### Choosing the biaxial strain in the (001) plane for a set minimum direct gap in LuNbSi2O8 (I-4m2)

The task is to find the biaxial strain in the (001) plane at which LuNbSi2O8 (I-4m2) has a minimum direct gap of 2.41 eV, within 0.02 eV. The calculations use PBE in CP2K 2026.2. The available settings are limited to -3, -1.5, 0, +1.5 and +3 %.

A first calculation at 0 % yields 2.68 eV. The result lies above the target. The direction is not yet known from a single run. A second run at +3 % gives 2.42 eV. This is within the tolerance. The search ends.